This search asks which pressure gives AlIn3B2N6 (Cm) a lattice parameter b of 3.08 Å, to within 0.01 Å. Each step is a PBEsol calculation in VASP 6.6.1. Only the settings 0, 2.5, 5 and 10 GPa are available for calculation.

We start at 0 GPa and obtain 3.13 Å. So far the result is too high, and physics points the way: pressure usually shortens the lattice parameters. The search therefore tries 2.5 GPa and obtains 3.10 Å. A straight line through the last two runs reaches the target at about 4.2 GPa. The nearest available setting is 5 GPa, and it gives 3.08 Å. That is within the tolerance, so the search stops here.